Which of 8 crystals that contain erbium has a degree of spin polarisation near the Fermi level of 81.88 %, within 0.60 %? The degree of spin polarisation near the Fermi level is calculated with PBEsol in FLEUR, one candidate at a time. Prior to these calculations, the structures were relaxed with PBE.

Each candidate is listed below with its mean atomic mass, which is already known.

\begin{tabular}{lr}
\hline
candidate & mean atomic mass (u) \\
\hline
ErS (rock salt) & 100 \\
ErLu (WC type) & 171 \\
LiErHg2 (Heusler) & 144 \\
K3ErI6 (Fm-3m) & 105 \\
ErAs (rock salt) & 121 \\
ErZn5 (P6/mmm) & 82 \\
ErY (WC type) & 128 \\
ErS (NiAs type) & 100 \\
\hline
\end{tabular}

Earlier results for crystals that contain erbium show that a higher mean atomic mass mostly comes with a lower degree of spin polarisation near the Fermi level. This trend guides the choice of candidates.

1. The calculation for LiErHg2, chosen first, gives a degree of spin polarisation near the Fermi level of 85.42 %.
2. Since the value exceeds the target, a crystal with a higher mean atomic mass is chosen next. This is ErLu, at 171 u, which gives 81.71 %.

This matches the target within the tolerance, so this crystal is the one sought.